Using r2SCAN in VASP 6.6.1, runs at several settings of the thickness of a hydrogen-capped film with (10-10) faces are made until the band gap of SiC (wurtzite) lies within 0.040 eV of 3.345 eV. Before these calculations, all structures had been relaxed with PBEsol. The available settings are limited to 5.3, 8, 10.7 and 13.3 Å.

A first calculation at 13.3 Å gives 3.002 eV. Settings on only one side remain after the first run, at an extreme setting, returned a value that is too low. Running 10.7 Å next gives 3.135 eV. The last step went in the right direction but not far enough, so the next run is at 8 Å. It gives 3.368 eV. The target value 3.345 eV is reached within the tolerance, which ends the search.